A minimum optical phonon frequency to order: picking from crystals with the half-Heusler structure

Which of 11 crystals with the half-Heusler structure has a minimum optical phonon frequency of 185.4 cm⁻¹, within 3.0 cm⁻¹? To find out, the minimum optical phonon frequency is calculated with PET-OMat-S in UPET 0.3.1, one candidate at a time.

The following table lists the mean nearest-neighbour distance of the candidates, known from earlier calculations.

```
candidate  mean nearest-neighbour distance (Å)
InNiSn                                   2.698
HfPdGe                                   2.658
VFeBi                                    2.571
ZnHgAs                                   2.832
NiCuSi                                   2.351
MgAgSn                                   2.839
HfNiGe                                   2.532
ZnHF                                     2.154
HfPtGe                                   2.673
CuAgSn                                   2.681
CoCuPt                                   2.443
```

The search is guided by earlier results for crystals with the half-Heusler structure, in which a larger mean nearest-neighbour distance usually came with a lower minimum optical phonon frequency.

1. The search starts with HfPdGe, whose minimum optical phonon frequency turns out to be 159.3 cm⁻¹.
2. The value falls short, which calls for a smaller mean nearest-neighbour distance. Next comes HfNiGe, with 2.532 Å, and it yields 191.3 cm⁻¹.
3. The last two results, taken along a straight line, suggest a mean nearest-neighbour distance of about 2.555 Å. Among the remaining candidates, VFeBi with 2.571 Å lies closest. Its result is 180.7 cm⁻¹.

The search ends without a match. Going by the results so far and the rule that steered the search, the crystal sought should have a mean nearest-neighbour distance between 2.532 Å and 2.571 Å, yet none of the untried candidates falls in that range. The closest result came from VFeBi, at 180.7 cm⁻¹.